At which biaxial strain in the (0001) plane does the volume per atom of ZrCdB2O6 (R-3) come to 11.000 Å³, within 0.010 Å³? This is answered with PBEsol in SIESTA. The calculations cover only the settings -1, 0, +1 and +2 %.

The first setting is 0 %. It gives 10.863 Å³. The result so far is too low. Since stretching a crystal usually gives it more volume, the next setting is +2 %. It gives 10.995 Å³. This meets the target of 11.000 Å³ within the tolerance. The search is complete.